Here the search runs over 9 crystals that contain mercury: the aim is a density of states near the Fermi level of 0.81 states/eV per atom, within 0.02 states/eV per atom, and each candidate is calculated on its own with LDA in FLEUR MaX-R8.1. Each structure had first been relaxed with r2SCAN+D3(BJ), a separate method from that used for the calculations themselves. The candidates and their known values of mean atomic mass are these:

```
candidate    structure  mean atomic mass (u)
HgI        zinc blende                 163.7
HgF        zinc blende                 109.8
HgCl         rock salt                 118.0
HgI          rock salt                 163.7
HgCl         CsCl type                 118.0
HgF          rock salt                 109.8
HgF           wurtzite                 109.8
Hg2SnPbO5         P3m1                  89.7
HgI          CsCl type                 163.7
```

Previous results for crystals that contain mercury suggest a useful rule: where the mean atomic mass is higher, the density of states near the Fermi level is mostly higher too. The search makes use of this.

1. For HgF (wurtzite), the first crystal calculated, the density of states near the Fermi level is 0.30 states/eV per atom.
2. The last result is too low. Going to a higher mean atomic mass means HgI (zinc blende), with 163.7 u, and its result is 0.80 states/eV per atom.

This is the crystal being sought, so the search ends here.